The target for Al5GaAs6 (Pmm2) is a volume per atom of 22.136 Å³, within 0.010 Å³. The setting to find is the strain along [010] under uniaxial stress, and GFN1-xTB calculations in tblite are used for it. Only a fixed set of settings can be run here: -1, 0, +1 and +2 %.

The search begins at 0 %, with a result of 22.055 Å³. So far the result is too low. We know that stretching a crystal usually gives it more volume. That points to +2 %, which gives 22.218 Å³.

A straight line through the last two runs reaches the target at about +1.0 %. The nearest available setting is +1 %, which gives 22.139 Å³. Good enough. The search is finished.